The minimum direct gap of Y2ScAlN4 (C2/m) should come to 1.275 eV, within 0.004 eV. The strain along [010] under uniaxial stress that achieves this is sought with optB86b-vdW in VASP 6.6.1. All crystals were relaxed with PBEsol first. Runs are possible only at -1, 0, +1 and +2 %.

Run one: -1 %, giving 1.192 eV.

Already at an end of the range, the first run gave a value that is too low. That leaves settings on one side only. Next is 0 %, which gives 1.219 eV.

From the last two runs, a linear estimate gives roughly +2.1 %. +2 % is the nearest setting on offer, and it yields 1.276 eV.

This lies within the tolerance. Done in three runs.

Listed here in chronological order are all the runs just described.

\begin{tabular}{lr}
\hline
strain (\%) & minimum direct gap (eV) \\
\hline
-1 & 1.192 \\
0 & 1.219 \\
2 & 1.276 \\
\hline
\end{tabular}